Tuning the transverse strain of CaCO3 (Pnma) by strain along [001] under uniaxial stress

For CaCO3 (Pnma), the strain along [001] under uniaxial stress giving a transverse strain of −0.7 %, within 0.1 %, is located through PBE calculations in VASP. The answer must come from runs at -2, -1, +1 and +2 %, since these are the only settings that can be computed.

Run 1 is at +1 %: −0.4 %.

The current value is too high, and a crystal that is stretched in one direction usually shrinks across it. The search therefore moves to +2 %. The result there is −0.7 %.

This is close enough to −0.7 %. The search is complete.